# Finding a crystal with a chosen electronic permittivity among crystals that contain silver

Calculations with PBEsol in VASP are used to find, among 17 crystals that contain silver, one whose electronic permittivity is 7.9 within 0.2. Candidates are taken one at a time. Previous calculations give the minimum direct gap for each of the candidates. These values are set out in the table that follows.

```
candidate,minimum direct gap (eV)
Cs3AgO (P6_3/mmc),1.5
KAlAgF5 (Pmmm),3.2
Na3AgO2 (R-3m),1.6
MgAg2C2O6 (R-3),1.6
CsAg2I3 (Cmcm),2.2
NbAg3S4 (P-43m),2.0
Sc2AgAsSe2 (I-4m2),1.4
Li5AgSO2 (P4/mmm),2.6
TiAg4S4 (I-42m),1.7
TlAgGeF6 (F-43m),2.9
Cs2AlAgF6 (Fm-3m),3.4
KNa2AgO2 (I4mm),2.3
CsAg2PS4 (I-42m),1.8
AlAgS2 (P6_3/mmc),1.9
Rb2LaAgCl6 (Fm-3m),3.6
CsAgO (Cmcm),1.4
Li7AgO4 (R-3m),2.7
```

Among crystals that contain silver, a larger minimum direct gap has mostly gone with a lower electronic permittivity in earlier results, and the choice of candidates is guided by this.

The search starts with Cs3AgO, which gives 5.4. The value is too low. A crystal with a smaller minimum direct gap is taken next, Sc2AgAsSe2 (1.4 eV), and gives 8.0. This crystal matches the target within the tolerance and is the one sought.